Pressure as a means of setting the mean nearest-neighbour distance of BaSnO3 (cubic perovskite)

This study seeks the pressure that brings the mean nearest-neighbour distance of BaSnO3 (cubic perovskite) to 2.2254 Å, within 0.0040 Å, by means of PBEsol calculations with Quantum ESPRESSO 7.5. In the present work, only the settings 0, 5, 10 and 20 GPa were accessible to calculation.

We begin at 0 GPa, which gives 2.2349 Å.

The current value is too high. As pressure usually brings the atoms closer together, the appropriate next setting is 5 GPa, for which the calculation returned 2.2125 Å.

No available setting meets the target of 2.2254 Å within the tolerance. The adjacent settings 0 GPa and 5 GPa bracket it, and the nearer result is that of 0 GPa, namely 2.2349 Å. A straight line between the two results would reach the target near 2.1 GPa.